The target is a density of 2.798 g/cm³ for CaMgC2O6 (R-3), with a tolerance of 0.004 g/cm³. The setting varied is the biaxial strain in the (0001) plane. Each run uses PET-OMat-S in UPET. Runs were possible only at the settings -3, -2, -1 and 0 %.

At 0 %, the calculation yields 2.769 g/cm³. The result so far is too low. It is known that stretching a crystal usually lowers its density. The next run therefore uses -1 %. It gives 2.796 g/cm³. This is close enough to the target value of 2.798 g/cm³. The search therefore ends.